# Screening crystals of space group I-4m2 by band gap

Which of 10 crystals of space group I-4m2 has a band gap of 3.5 eV, within 0.1 eV? The band gap is calculated with HSE06 in VASP, one candidate at a time. The structures used here had been relaxed beforehand with a different method, r2SCAN.

Each candidate's mean atomic mass is already available. Here they are.

| candidate | mean atomic mass (u) |
|---|---|
| Cd3TeS2 | 88 |
| In2AgAsSe2 | 95 |
| TiSnO4 | 38 |
| Al3As2P | 44 |
| HfTiSi2S8 | 45 |
| Zn5Te4Se | 92 |
| In2CuAsSe2 | 88 |
| AlIn4Sb5 | 110 |
| ScNbO4 | 34 |
| NbGaO4 | 38 |

In earlier results for crystals of space group I-4m2, a smaller band gap mostly came with a higher mean atomic mass, so the mean atomic mass serves as a guide.

We start with NbGaO4. Its band gap comes out at 3.2 eV. Since the value falls short, we turn to ScNbO4, with a lower mean atomic mass of 34 u. The result is 3.5 eV. That matches 3.5 eV closely enough, so this crystal is the one.